Among 10 crystals that contain copper, a crystal is sought whose density equals 9.108 g/cm³ to within 0.200 g/cm³. Candidates are calculated one after the other with PET-MAD-S 1.6 in UPET. The table below lists the candidates together with their mean atomic masses, which are already known.

| candidate | mean atomic mass (u) |
|---|---|
| Cu3Au (I4/mmm) | 97 |
| CuAuRe2O8 (I-4) | 63 |
| NiCu2O3 (P4_2/mmc) | 39 |
| HfTiCu2Ge2 (Cmmm) | 83 |
| ZnCu2GeS4 (Aem2) | 49 |
| CuAgCl2 (P3m1) | 61 |
| GaCuO2 (P6_3/mmc) | 41 |
| GaCuTe2 (R-3m) | 97 |
| Ti2TaCu3 (P3m1) | 78 |
| NiCu4 (C2/m) | 63 |

For crystals that contain copper, earlier results indicate that the density is mostly higher where the mean atomic mass is higher. The choice of the next candidate follows this. The search begins with Cu3Au, which gives 12.244 g/cm³. As the value exceeds the target, the next candidate is chosen with a lower mean atomic mass. This is CuAuRe2O8 (63 u), which yields 7.696 g/cm³. A straight line through the last two results puts the target at a mean atomic mass of about 74 u. Of those left, Ti2TaCu3 comes nearest (78 u), and it gives 8.781 g/cm³. A straight line through the last two results puts the target at a mean atomic mass of about 83 u. HfTiCu2Ge2 comes nearest among those left, at 83 u. It gives 9.090 g/cm³. This crystal is therefore the one sought, and the search ends.